**Tuning the lattice parameter b of Si5GeSn2 (Cm) by share of Si replaced by Al**

Goal: find the share of Si replaced by Al at which Si5GeSn2 (Cm) has a lattice parameter b of 8.150 Å, within 0.006 Å. We use PET-OMAD-S calculations in UPET. The data set covers 0, 5, 10 and 20 % and no other settings.

We start at 10 %. This gives 8.177 Å. This is too high. One run does not show which way to go, so a second run is made at 20 %. It gives 8.250 Å. A linear estimate places the target at about 6.3 %. So the next run is at 5 %, which gives 8.150 Å. The target is met within the tolerance. The search ends after three runs.